### Strain normal to the plane of GaP (wurtzite) as a function of biaxial strain in the (10-10) plane

For GaP (wurtzite), the biaxial strain in the (10-10) plane is sought at which the strain normal to the plane equals 0.601 % within 0.100 %. All runs use LDA in GPAW 26.7.0. Calculations are available only at the following settings: -2, -1, +1 and +2 %.

The search begins at -2 %, with a result of 1.312 %. It is known that a crystal that is stretched in a plane usually gets thinner across it. With the current value too high, the next run uses +1 % and yields -0.602 %. Drawing a straight line through the two latest results puts the target near -0.9 %. At -1 %, the nearest setting, the result is 0.639 %. With that, the result lies within the tolerance, and the search stops after three runs.